Crystal selection by formation energy among crystals that contain lead

This search determines which of 9 crystals that contain lead reaches a formation energy of −2.1278 eV/atom within 0.1000 eV/atom. The formation energy is obtained with PBE in CP2K, for one candidate per run. Table: mean nearest-neighbour distance of each candidate, taken from earlier calculations.

```
candidate     structure  mean nearest-neighbour distance (Å)
Zn3PbTe2Se2         R3m                               2.6213
SiGe3Pb2             Cm                               2.5478
CsPbICl2         P4/mmm                               3.1970
ZnSnPb4Te6        P-3m1                               3.1850
ZrPbSeO2         P4/mmm                               2.4054
SnPb2Te2Se         Imm2                               3.0344
SrTi2PbO6        P4/mmm                               2.1399
Nb3Pb        Cu3Au type                               3.0339
HfTi2PbO6        P4/mmm                               2.0981
```

The choice is guided by earlier results for crystals that contain lead: in these, the formation energy is mostly higher where the mean nearest-neighbour distance is larger.

1. Run 1, SnPb2Te2Se: −0.4137 eV/atom.
2. To lower the result, ZrPbSeO2 is chosen, whose mean nearest-neighbour distance is smaller (2.4054 Å). Its value is −1.8472 eV/atom.
3. Above target. Selecting a smaller mean nearest-neighbour distance: SrTi2PbO6, mean nearest-neighbour distance 2.1399 Å, result −2.7077 eV/atom.

Outcome: no match. Expected range of mean nearest-neighbour distance, derived from the results so far and the search rule: 2.1399 Å to 2.4054 Å. Untried candidates within this range: none. Closest computed value: −1.8472 eV/atom, for ZrPbSeO2. Runs performed: three runs.